At which biaxial strain in the (001) plane does the mean nearest-neighbour distance of PaYO4 (I4_1/amd) reach 2.3024 Å, within 0.0020 Å? I answer this with PBEsol calculations in the unnamed code. Runs are available at 0, +1.5, +3 and +4.5 % and at no other settings.

At 0 %, the result is 2.2877 Å. So far the result is too low. Because stretching a crystal usually moves its atoms apart, the next run used +1.5 %. It gives 2.3017 Å. This meets the target within the tolerance, which ends the search after two runs.